The aim here is to find the shear strain between [1-100] and [11-20] at which BP (wurtzite) has a band gap of 0.9 eV, to within 0.1 eV. The runs were done with mBEEF in VASP. Calculations are available only at the following settings: 0, +2.25, +4.5 and +6.75 %.

The first run, at 0 %, gives 1.4 eV.

The first run sat at one end of the available settings and its value came out too high. That leaves only the settings on one side, so the next run uses +2.25 %, which gives 1.2 eV.

Still short of the target, though in the right direction. A run further along, at +6.75 %, yields 0.5 eV.

A straight-line estimate through the last two runs lands at about +4.2 %. Since +4.5 % is the nearest available setting, that was run next, giving 0.8 eV.

That meets the target within the tolerance, which ends the search after four runs.